For Al6GaP7 (R3m) I look for the strain along [1-100] under uniaxial stress that brings the band gap to 1.293 eV, give or take 0.007 eV, using PBEsol in VASP 6.6.1. I can only run the calculations at 0, +1, +2 and +3 %.

At +3 % the first run gives 1.241 eV. The first run already sat at an end of the available settings and gave a value that is too low. Only one direction is left to try. I took +2 %, which gives 1.291 eV. That is inside the tolerance, and I need no further runs.